Reaching a target density in Ge3SnSe3S (Pm) by adjusting the strain along [001] under uniaxial stress

For Ge3SnSe3S (Pm), the aim is a density of 5.176 g/cm³, within 0.008 g/cm³. The strain along [001] under uniaxial stress is varied, and each setting is calculated with rev-vdW-DF2 in VASP 6.6.1. Calculations are available only at -1.5, 0, +1.5 and +3 %.

At 0 %, the first calculation gives 5.289 g/cm³. So far the value is too high. The relevant fact is that stretching a crystal usually lowers its density. Accordingly, +1.5 % is tried next. Its result is 5.238 g/cm³.

A straight line through the last two runs reaches the target at about +3.3 %. The nearest available setting is +3 %, which gives 5.181 g/cm³. The target of 5.176 g/cm³ is thus met within the tolerance. The search ends after three runs.